The band gap of TiSiO4 (P2) as a function of the share of Ti replaced by Zr

The question is at which share of Ti replaced by Zr the band gap of TiSiO4 (P2) reaches 4.655 eV, within 0.030 eV. Calculations with SCAN in VASP 6.6.1 provide the answer. The crystal structures used in these calculations had previously been relaxed with PBEsol. Calculations are available only at 0, 33.3, 66.7 and 100 %, so the search is confined to these settings.

The first calculation, at 0 %, gives 4.510 eV. With the first run placed at one end of the range of settings and its result too low, the remaining candidates all lay on one side, and the following run, at 33.3 %, gave 4.657 eV. This is close enough to the target of 4.655 eV, and the search ended after two runs.